# Which of the crystals of space group P-6 has the wanted lattice parameter c

This search goes through 8 crystals of space group P-6 to find one with a lattice parameter c of 3.6492 Å within 0.0300 Å. Candidates are calculated one by one using optB88-vdW in CP2K. We already know the mean atomic mass of all candidates. Here it is:

```json
[
  {"candidate": "Pt6Si2Ge", "mean atomic mass (u)": 144},
  {"candidate": "TiTa2N3", "mean atomic mass (u)": 75},
  {"candidate": "Ta2VN3", "mean atomic mass (u)": 76},
  {"candidate": "Si3Ge3N8", "mean atomic mass (u)": 30},
  {"candidate": "Ga2Pt6Ge", "mean atomic mass (u)": 154},
  {"candidate": "GaPt6SiGe", "mean atomic mass (u)": 149},
  {"candidate": "Ta2RuN3", "mean atomic mass (u)": 84},
  {"candidate": "Ta2NbN3", "mean atomic mass (u)": 83}
]
```

For crystals of space group P-6, earlier results suggest that the mean atomic mass and the lattice parameter c rise together: a higher mean atomic mass mostly means a larger lattice parameter c. The choice of candidate follows this rule.

Our first candidate, TiTa2N3, gives a lattice parameter c of 2.8819 Å.

To bring the result up, we choose Ga2Pt6Ge, whose mean atomic mass of 154 u is higher. Its result is 3.7144 Å.

Drawing a straight line through the last two points, we expect the target near a mean atomic mass of 148 u. We pick GaPt6SiGe (149 u), the nearest remaining, and get 3.6367 Å.

This is the one we were looking for, found after three runs.